## Determination of the pressure that yields a target mean nearest-neighbour distance in NbMoN2 (P3m1)

Calculations with PBE in VASP are used to find the pressure at which the mean nearest-neighbour distance of NbMoN2 (P3m1) is 1.9690 Å, within 0.0008 Å. The available runs are restricted to 0, 2, 4 and 8 GPa, and no intermediate settings can be computed.

At 4 GPa, the first calculation yields 1.9604 Å. The current value is too low. It is known that pressure usually brings the atoms closer together. The search therefore moves to 2 GPa, which yields 1.9644 Å.

From a linear estimate based on the last two runs, the target lies at about -0.3 GPa. The next run is therefore made at 0 GPa, the nearest available setting, and gives 1.9685 Å. This value meets the target of 1.9690 Å within the tolerance, and no further run is needed.